We look for the pressure that brings the minimum direct gap of H2C7S6 (P-1) to 0.6 eV, to within 0.1 eV, with optB88-vdW calculations run in VASP. All crystal structures had been relaxed with HSE06+D3 before these calculations. Only 0, 2, 4 and 6 GPa are available as settings for the runs.

Starting point: 2 GPa, giving 0.9 eV. The value is too high, and with only one run the direction is open, so a second run is made at 0 GPa. Result: 1.2 eV. From a straight line through the last two points, the target lies at about 4.0 GPa. At 4 GPa, the nearest available setting, the run gives 0.8 eV. A linear estimate based on the last two runs gives about 6.0 GPa. The closest setting available is 6 GPa, with 0.6 eV. The result is close enough to 0.6 eV, and the search ends here.